Target: an elastic constant C12 of 73.7 GPa for LaPb3 (Cu3Au type), with a tolerance of 2.0 GPa. We vary the pressure and calculate each case with PBEsol in VASP. Any run has to use one of 0, 2, 4 and 8 GPa. Settings in between are not available.

The first run, at 0 GPa, gives 44.7 GPa. The first run used a setting at the end of the range. Its result was too low. Only settings on one side remain. The next run uses 4 GPa. It gives 59.9 GPa. A straight line through the last two runs reaches the target at about 7.6 GPa. The nearest available setting is 8 GPa, and it gives 74.8 GPa. The result matches 73.7 GPa within the tolerance, which ends the search after three runs.

Here are all of those runs together, in the order we ran them.

```
pressure (GPa)  C12 (GPa)
0                    44.7
4                    59.9
8                    74.8
```